The aim was to find, among 10 crystals that contain silver, one whose elastic constant C12 is 62.81 GPa to within 4.00 GPa. I used PBEsol in the unnamed plane-wave code and calculated one candidate at a time.

The following table shows, for every candidate, the formation energy known from earlier calculations.

```
candidate      structure  formation energy (eV/atom)
Zn2GaAgS4          I-42m                      -0.674
AlCu2Ag             P4mm                      -0.080
In2CuAg            P-3m1                       0.034
InNi2Ag          Heusler                      -0.010
CuAg7              Fm-3m                       0.046
Ag2RhIr             P3m1                       0.164
AlCu2AgTe4         I-42m                      -0.122
InAgAu      half-Heusler                      -0.059
AgGaS2              P3m1                      -0.422
ZrAg              P4/nmm                      -0.154
```

I relied on a trend seen in earlier results for crystals that contain silver: where the formation energy is higher, the elastic constant C12 is mostly higher as well.

A first run for InNi2Ag gives 155.04 GPa.

That is too high, so I turned next to a crystal with a lower formation energy: Zn2GaAgS4, whose formation energy is -0.674 eV/atom. It gives 65.09 GPa.

This crystal meets the target of 62.81 GPa, and I ended the search here.